**Si4PbC7 (P-6): density against pressure**

This run series determines the pressure at which the density of Si4PbC7 (P-6) reaches 4.20 g/cm³, within 0.01 g/cm³. Each run is an LDA calculation in GPAW 26.7.0. Only the settings 0, 1, 2 and 3 GPa are available for runs.

At 3 GPa, the first run gives 4.49 g/cm³. The value so far is too high. Since pressure raises the density, the next setting is taken from the side this points to. That setting is 1 GPa. It gives 4.31 g/cm³.

The last two results define a straight line. This line meets the target at about -0.2 GPa. The next run uses the nearest setting, 0 GPa, and gives 4.20 g/cm³. The target of 4.20 g/cm³ is reached within the tolerance. The search stops after three runs.